This search asks at which share of I replaced by Br PbI2 (single layer) reaches a mean nearest-neighbour distance of 3.045 Å, within 0.009 Å. The unnamed code with LDA supplies the values. The available runs use 0, 12.5, 50 and 100 %, and nothing lies in between.

The first run, at 0 %, gives 3.178 Å. The search starts at the end of the available range, but the value there is too high. As a result, every remaining candidate lies on one side, and 12.5 % comes next. It yields 3.114 Å. The value moves toward the target without reaching it. A run further on, at 100 %, returns 2.990 Å. The last two runs, joined by a straight line, point to about 61 %. At 50 %, the nearest available setting, we find 3.050 Å. That is close enough to the target of 3.045 Å, and the search ends here.